Which of the crystals of space group P1 has the wanted mean nearest-neighbour distance

Here the question is which of 12 crystals of space group P1 gives a mean nearest-neighbour distance of 3.01 Å. A deviation of 0.04 Å is allowed. The mean nearest-neighbour distance is calculated candidate by candidate, using PBE in VASP 6.6.1.

No calculation is needed for the mean atomic mass. It is known for every candidate, as listed.

```
candidate	mean atomic mass (u)
Ta6NbSbN8O8	64.2
Al5Sb2AsP2	51.5
AlGa2In3AsP5	61.7
NaLi7B4O10	12.5
Al5Sb3AsP	60.6
RbKIn2B2P4H2O18	26.3
Ti3GeAs4O2	54.8
CaZnCd2O4	49.3
CsRbLu2Se4	110.5
GaIn5As4N2	81.0
Ba2SeS3	75.0
Li2Ga2SiGe3O12	29.6
```

Among crystals of space group P1, a higher mean atomic mass mostly goes with a larger mean nearest-neighbour distance. Earlier results show this. We use it to pick the next candidate.

The first calculation is for NaLi7B4O10. It gives a mean nearest-neighbour distance of 1.60 Å. The result is below the target. A crystal with a higher mean atomic mass is needed. CsRbLu2Se4 has a mean atomic mass of 110.5 u, and it gives 3.01 Å. This crystal meets the target of 3.01 Å. The search is complete.